This entry finds the share of P replaced by Sb at which the density of InP (zinc blende) reaches 5.51 g/cm³, within 0.04 g/cm³. Calculations with PBEsol in VASP 6.6.1 supply each value. Runs are possible at 0, 25, 50, 75 and 100 % only.

A first run at 100 % returns 5.66 g/cm³. The first result, from a setting at the end of the range, lies above the target. The remaining settings all lie on one side, and the search picks 75 % from them. This run returns 5.52 g/cm³. This result is close enough to 5.51 g/cm³, and the search ends after two runs.